The question was which of 14 crystals that contain molybdenum had a formation energy of −0.812 eV/atom, within 0.040 eV/atom. It was answered by r2SCAN+D3(BJ) calculations in VASP, one candidate after another. Values of the volume per atom were available from earlier calculations for all candidates. They are collected in the table below.

| candidate | structure | volume per atom (Å³) |
|---|---|---|
| WMo2Te3Se3 | Cm | 22.808 |
| Mo4Te3SeS4 | Pm | 21.446 |
| Mo2SeS3 | Pm | 18.464 |
| TaMoSe2S2 | P3m1 | 19.961 |
| PtW2MoTe8 | Pm | 25.877 |
| TaMo3Se8 | Pmm2 | 20.811 |
| MoSe2 | P6_3/mmc | 20.464 |
| NbW2MoS8 | Pmm2 | 18.187 |
| W3MoTeS7 | Cm | 19.056 |
| Ta2ReMoS8 | Pmm2 | 18.469 |
| WMo3S12 | P4 | 23.627 |
| Mo4Te2SeS5 | Cm | 20.237 |
| ZrMo3S8 | P-6m2 | 18.876 |
| MoN | rock salt | 10.040 |

Among crystals that contain molybdenum, a larger volume per atom mostly went with a higher formation energy in earlier results, and the search made use of this. The first calculation, for Mo4Te3SeS4, gave a formation energy of −0.716 eV/atom. Being too high, this pointed to a crystal with a smaller volume per atom. The choice was Mo4Te2SeS5, with 20.237 Å³, and it gave −0.808 eV/atom. With −0.808 eV/atom, Mo4Te2SeS5 came within the tolerance, and the search stopped after two runs.